We look for the biaxial strain in the (0001) plane that brings the mean nearest-neighbour distance of SiGe3Pb2 (P3m1) to 2.639 Å, within 0.002 Å, using PBE calculations in VASP. We can compute the crystal only at 0, +1, +2 and +3 %.

The first run, at 0 %, gives 2.627 Å. So far the result is too low, and physics points the way: stretching a crystal usually moves its atoms apart. The search therefore tries +1 % and obtains 2.636 Å. The direction is right, the distance not yet. At +2 %, the value is 2.645 Å. The search ends without a match. Settings +1 % and +2 % sit next to each other and their results enclose the target of 2.639 Å, but each falls outside the tolerance. The best available is +1 %, giving 2.636 Å. Interpolating linearly between the two puts the target at roughly +1.3 %.